The question addressed here is which of 10 films that contain niobium has a surface energy of 0.4 J/m², within 0.1 J/m². The surface energy is calculated for one candidate at a time with PBE in Quantum ESPRESSO 7.5.

The table below lists the mean nearest-neighbour distance of every candidate, taken from earlier calculations.

```
candidate       crystal structure    film  mean nearest-neighbour distance (Å)
Ta2NbRu3(110)              P4/mmm   4.3 Å                                 2.59
TiNbCN(110)                P4/mmm   6.6 Å                                 2.12
HfNbCN(110)                P4/mmm   4.5 Å                                 2.16
TaNb2N3(10-10)              P-62m   4.5 Å                                 2.03
NbMnN(110)                 I4_1md   4.5 Å                                 1.89
NbVO5(010)                     Cm   5.6 Å                                 1.73
NbO2(100)                    C2/m  18.5 Å                                 1.93
NbCrO4(110)                I4_1md   9.4 Å                                 1.90
Sr2TiNbO6(100)               I4/m   5.6 Å                                 2.00
NbW(100)                     Cmmm   9.7 Å                                 2.72
```

In films that contain niobium, a larger mean nearest-neighbour distance has usually been associated with a higher surface energy. This observation, limited to films that contain niobium, guides the order in which candidates are examined. The initial candidate, NbMnN(110), gives a value of 1.9 J/m². As the result is too high, NbVO5(010) is chosen next, its mean nearest-neighbour distance of 1.73 Å being smaller. It produces 0.4 J/m². This crystal is therefore the one sought, and the search concludes.